Runs with PET-OMAD-S in UPET were made to find the share of Ga replaced by Al at which Ga3In3AsP5 (Cm) had a density of 3.922 g/cm³, within 0.040 g/cm³. Runs were possible only at the following settings: 0, 33.3, 66.7, 83.3 and 100 %.

The search began at 66.7 %, which gave 4.176 g/cm³. The value was above the target. Since one run gave no direction, a second run followed at 0 %, giving 4.700 g/cm³. From the last two runs, a linear estimate placed the target near 99 %. The nearest available setting, 100 %, gave 3.915 g/cm³. The target was reached at 100 %, with 3.915 g/cm³, after three runs.

The runs are tabulated below in the order in which they were performed.

```
share replaced (%)  density (g/cm³)
66.7                          4.176
0                             4.700
100                           3.915
```